This section finds the biaxial strain in the (001) plane at which the minimum direct gap of Al2Ga2SiO8 (Cm) comes to 3.14 eV, within 0.02 eV, using calculations with LDA in SIESTA. Before these calculations, the structures were relaxed with a different method, r2SCAN. Calculations are available only at -0.75, 0, +0.75 and +1.5 %.

Starting at 0 %, the result is 3.36 eV.

The value is too high, and a single run does not tell which direction to take, so a second run follows at +1.5 %, giving 3.14 eV. Since the value is now within the tolerance, no further runs are needed. The search took two runs in all.